### Tuning the formation energy of Ge3N4 (P31c) by share of Ge replaced by Si

At which share of Ge replaced by Si does the formation energy of Ge3N4 (P31c) come to -0.12 eV/atom, within 0.05 eV/atom? Calculations with PET-OMat-S, run in UPET, are used to settle this. Calculations are limited to a fixed set of settings, namely 0, 66.7, 75 and 100 %.

A first calculation at 75 % yields -0.90 eV/atom. As the result is too low and the direction of change is not yet known, the workflow tries 100 % next and obtains -1.16 eV/atom. Since the last change moved the value away from the target, the setting is taken to the other side, to 0 %. The result there is -0.11 eV/atom. The value is close enough to the target, and the workflow ends the search at this point.